## On the strain along [0001] under uniaxial stress required for a given volume per atom of BaTiO3 (R3m)

Calculations with PET-MAD-S 1.6, performed in UPET, are used to determine the strain along [0001] under uniaxial stress at which BaTiO3 (R3m) attains a volume per atom of 12.99 Å³, to within 0.01 Å³. The set of settings at which calculations were possible is limited to -1.5, -1, -0.5 and 0 %.

The first calculation, at −1.5 %, gives 12.88 Å³. The search has so far produced a value that is too low. As stretching a crystal usually gives it more volume, the next run is made at −0.5 %, which returns 12.99 Å³. The result is therefore within the tolerance, and the search concludes.